A target minimum direct gap among crystals of space group Cm that contain arsenic

Which of 14 crystals of space group Cm that contain arsenic has a minimum direct gap of 3.02 eV, within 0.06 eV? We calculated the minimum direct gap for one candidate at a time with PBE0@PBE in GPAW. Before the calculations, the structures were relaxed using r2SCAN. Known values of the mean atomic mass for the candidates are as follows.

```
candidate     mean atomic mass (u)
Ga6SbAs3P2                      69
Al3SbAs2                        59
Al2GaInSbAs3                    73
Al3Ga5As8                       64
AlIn2AsP2                       66
Al4GaAs5                        55
AlGa2SbAs2                      73
AlGa2As2P                       58
In5As2P3                        82
Ga3SbAs2                        80
AlGa3As3P                       61
AlIn4As4P                       82
AlGa3In2As6                     76
Al4As3P                         45
```

For crystals of space group Cm that contain arsenic, earlier results show that a higher mean atomic mass mostly goes with a smaller minimum direct gap. The choice of candidate follows this. The search starts with Al3Ga5As8, giving 2.22 eV. Since the value falls short, we chose Al4GaAs5, with a lower mean atomic mass of 55 u, and obtained 3.02 eV. This is the crystal sought, so the search ends here.